The aim is to find the biaxial strain in the (0001) plane at which the minimum direct gap of ZnCdSeS (P3m1) reaches 0.530 eV within 0.005 eV. Each run uses LDA in GPAW. Only the settings -2.25, -1.5, -0.75 and 0 % are available for calculation.

The search starts at 0 %, which gives 0.559 eV. At the starting setting, which lies at one end of the range, the value came out too high. All remaining candidates lie on one side of this setting. Of these, -0.75 % was run next. Its result is 0.530 eV. The deviation from 0.530 eV is within the tolerance. In total, the search took two runs.